We ask at which biaxial strain in the (001) plane the density of Ni4Pt4Si7Ge (Pm) reaches 9.780 g/cm³, within 0.010 g/cm³. We answer this with SevenNet-0 calculations in SevenNet 0.13.0. Calculations are available only at -3.6, -2.4, -1.2 and 0 %.

We start at 0 %. This gives 9.496 g/cm³. The result to date is too low. The next step follows from the fact that stretching a crystal usually lowers its density. Setting -1.2 % gives 9.594 g/cm³. A straight line through the last two runs reaches the target near -3.5 %. The nearest available setting is -3.6 %. It gives 9.784 g/cm³. With this result inside the tolerance, the search stops.